Using PW91 in GPAW, candidates from 15 crystals that contain germanium are calculated one after another to find a band gap of 1.714 eV, within 0.100 eV. All calculations start from structures previously relaxed with r2SCAN. Known in advance, the mean atomic mass of the candidates is shown below.

```
candidate      structure  mean atomic mass (u)
Si2GeSnO8             P1                    31
GaGePbH             P3m1                    88
CdGeAs2            I-42d                    84
ZrZn4SiGeSnN8         P1                    43
Si3Ge4Sn              Pm                    62
GeSnSe2               Cm                    87
MgGeAs2           Pna2_1                    62
SiGeO4            C222_1                    27
BaGaGeH             P3m1                    70
Mg3Si2GeSb6         P31m                    78
GeSnTeSe              Cm                    99
GeS            NiAs type                    52
ZnAg2GeS4          I-42m                    60
ScAuGe            P6_3mc                   105
Si5GeSn2            P3m1                    56
```

In earlier results for crystals that contain germanium, the band gap is mostly smaller where the mean atomic mass is higher. This is used to choose the next candidate. Starting with MgGeAs2, the calculation gives 0.740 eV. Too low. Next comes ZrZn4SiGeSnN8, whose mean atomic mass is lower, at 43 u, and its result is 1.783 eV. This crystal is the one the search was looking for, found after two runs.